The strain along [001] under uniaxial stress giving a volume per atom of 15.34 Å³ ± 0.01 Å³ for ZrRuP (Pnma) is sought. Runs are made with PET-MAD-S 1.6 in UPET. Calculations can be carried out at -1, -0.5, 0, +0.5 and +1 % and at no other settings.

The search begins at 0 %, which gives 15.31 Å³. Result so far: too low. It is known that stretching a crystal usually gives it more volume. Accordingly, +1 % was run next and gave 15.37 Å³. The last two runs, joined by a straight line, put the target near +0.50 %. At +0.5 %, the nearest available setting, 15.34 Å³ is obtained. The value is within the tolerance, and the search was stopped here, after three runs.

All runs are collected below in the order performed.

| strain (%) | volume per atom (Å³) |
|---|---|
| 0 | 15.31 |
| 1 | 15.37 |
| 0.5 | 15.34 |